**Pressure required for a target mean nearest-neighbour distance in K2LuAgCl6 (Fm-3m)**

Sought: the pressure that gives K2LuAgCl6 (Fm-3m) a mean nearest-neighbour distance of 2.80 Å ± 0.01 Å. Method: PBE. Program: the unnamed code. Calculations are available only at 0, 1, 2 and 4 GPa.

The search begins at 0 GPa with a result of 2.83 Å. It is known that pressure usually brings the atoms closer together. As the value so far is too high, the search continued with 1 GPa. The result was 2.80 Å. This satisfies the tolerance for the target value 2.80 Å, and the search ends after two runs.